Which of the films with (110) faces has the wanted surface energy

Which of 9 films with (110) faces has a surface energy of 1.5 J/m², within 0.1 J/m²? The surface energy is calculated with PBEsol in VASP 6.6.1, one candidate at a time. For each candidate, the mean nearest-neighbour distance is already known from previous calculations:

| candidate | crystal structure | film | mean nearest-neighbour distance (Å) |
|---|---|---|---|
| Al2NiCu(110) | P4/mmm | 4.1 Å | 2.46 |
| FeCo2Pt(110) | Pmmm | 6.3 Å | 2.45 |
| In2Se3(110) | Imm2 | 7.7 Å | 2.53 |
| ZrTiN2(110) | P4/mmm | 6.6 Å | 2.13 |
| Co2C(110) | Pnnm | 12.2 Å | 1.86 |
| InAgSe2(110) | I-42d | 8.6 Å | 2.55 |
| Sn4Pb2Te3Se3(110) | P2/m | 11.3 Å | 2.87 |
| MgS(110) | rock salt | 9.2 Å | 2.51 |
| FeNi5(110) | Pmmm | 4.0 Å | 2.39 |

To choose among the candidates, we use what earlier results for films with (110) faces show: a larger mean nearest-neighbour distance mostly comes with a lower surface energy.

The first candidate is Sn4Pb2Te3Se3(110), with a surface energy of 0.4 J/m². The result falls short, and the next choice is MgS(110), whose mean nearest-neighbour distance of 2.51 Å is smaller. It yields 1.1 J/m². A straight line through the last two results puts the target at a mean nearest-neighbour distance of about 2.30 Å. Of the candidates left, FeNi5(110) comes nearest (2.39 Å), and it gives 2.3 J/m². The last two points, on a straight line, reach the target at a mean nearest-neighbour distance near 2.47 Å. The nearest candidate still untried is Al2NiCu(110) (2.46 Å), which gives 1.5 J/m². This crystal meets the target of 1.5 J/m², and the search stops after four runs.